Finding the pressure that gives Mo3Ge (Pm-3n) the wanted change in volume per atom

This part looks for the pressure that gives Mo3Ge (Pm-3n) a change in volume per atom of -0.5 %, within 0.1 %. All runs use LDA in VASP. The settings we can compute are limited to 1.5, 3, 4.5 and 6 GPa.

The starting point is 3 GPa, with a result of -1.1 %.
Too low so far. Since one run gives no direction, we add a run at 6 GPa and get -2.1 %.
Drawing a straight line through the last two results puts the target at about 1.2 GPa. We run at 1.5 GPa, the closest setting available, and get -0.5 %.
That falls within the tolerance, which finishes the search after three runs.

To keep things easy to follow, all runs are collected below in the order they were done.

| pressure (GPa) | change in volume (%) |
|---|---|
| 3 | -1.1 |
| 6 | -2.1 |
| 1.5 | -0.5 |